Screening crystals of three elements by band gap

Among 10 crystals of three elements, one with a band gap of 0.420 eV, within 0.050 eV, is sought. Each candidate gets a separate PBE calculation in Quantum ESPRESSO 7.5.

For each candidate, the formation energy from earlier calculations is as follows:

| candidate | structure | formation energy (eV/atom) |
|---|---|---|
| Zn3CdO4 | Pm | -1.29 |
| YIn3N4 | R-3m | -0.21 |
| TiSiC2 | P-4m2 | -0.07 |
| FeNiPt | Imm2 | -0.18 |
| CuAg11Sn4 | Amm2 | 0.00 |
| ScAlN2 | Cm | -1.52 |
| FePdB2 | I-4m2 | -0.13 |
| Hf3Fe8W | P3m1 | -0.21 |
| CoCu2Ag | P4/mmm | 0.19 |
| La2CdS4 | spinel | -1.68 |

Among crystals of three elements, earlier results link a higher formation energy to a smaller band gap in most cases. The search uses this. The first candidate is Hf3Fe8W, with a band gap of 0.000 eV. Too low, so the search moves to a lower formation energy and takes Zn3CdO4 (-1.29 eV/atom), which yields 0.394 eV. The search ends here. This crystal meets the target of 0.420 eV.